## Searching among crystals that contain gallium for a crystal with a chosen formation energy

This search looks among 11 crystals that contain gallium for a formation energy of -0.2697 eV/atom within 0.0600 eV/atom. Each candidate is calculated in turn with r2SCAN in VASP 6.6.1.

Each candidate's mean nearest-neighbour distance, taken from earlier calculations, appears in the following table.

\begin{tabular}{lr}
\hline
candidate & mean nearest-neighbour distance (Å) \\
\hline
Ga4Ag3 (Amm2) & 2.7368 \\
AlGa4In3Sb8 (Pm) & 2.6940 \\
Ga2CuAgO4 (P-6m2) & 1.9552 \\
AlGaInSb2As (C222) & 2.7429 \\
NbGaO4 (P2\_1/c) & 1.9938 \\
GaAl3N4 (Cc) & 1.8918 \\
Al3Ga3As4P2 (P1) & 2.3981 \\
Al2Ga2SbN3 (Cm) & 1.9883 \\
Al5GaP4N2 (Cm) & 2.0939 \\
Al3Ga3SbAs3P2 (Cm) & 2.4217 \\
Zn2GaCuTe4 (I-42m) & 2.6036 \\
\hline
\end{tabular}

The choice of candidates draws on earlier results for crystals that contain gallium, in which those with a larger mean nearest-neighbour distance mostly show a higher formation energy.

A first calculation on Al3Ga3As4P2 yields -0.5706 eV/atom.

Too low. Next is Zn2GaCuTe4, whose mean nearest-neighbour distance of 2.6036 Å is larger, with a result of -0.4551 eV/atom.

Since the result is too low, AlGa4In3Sb8 is chosen next for its larger mean nearest-neighbour distance of 2.6940 Å, and it gives -0.2073 eV/atom.

With three runs completed, the search comes to an end without finding the wanted crystal. Both the results and the rule behind the search point to a mean nearest-neighbour distance between 2.6036 Å and 2.6940 Å. Among the candidates not yet computed, none has a value in that interval. The best result remains AlGa4In3Sb8's, with -0.2073 eV/atom.